SiGe (zinc blende): the pressure that gives a mean nearest-neighbour distance of 2.3929 Å within 0.0020 Å is sought. Each run uses PBEsol in GPAW. Runs are possible only at 0, 1, 2, 3 and 4 GPa.

Starting at 3 GPa: 2.3793 Å. As pressure usually brings the atoms closer together, a value that is too low calls for a step toward 1 GPa. That run gives 2.3969 Å.

1 GPa and 3 GPa bracket the target. Run at 2 GPa gives 2.3878 Å. Result of the search: no setting fits. The neighbours 1 GPa and 2 GPa bracket 2.3929 Å, but both lie outside the tolerance. Closest is 1 GPa with 2.3969 Å. A straight line through both results crosses 2.3929 Å at roughly 1.4 GPa.